Choosing strain along [010] under uniaxial stress to set the mean nearest-neighbour distance of AlGa2As3 (Imm2)

I search for the strain along [010] under uniaxial stress that brings the mean nearest-neighbour distance of AlGa2As3 (Imm2) to 2.4832 Å ± 0.0004 Å, calculating with SevenNet-0 in SevenNet 0.13.0. I can run calculations only at the following settings: -0.8, 0, +0.8 and +1.6 %.

Starting at +1.6 %, I get 2.4851 Å. So far the result is too high. Because stretching a crystal usually moves its atoms apart, the next run used +0.8 %. It gives 2.4832 Å. This meets the target within the tolerance, which ends the search after two runs.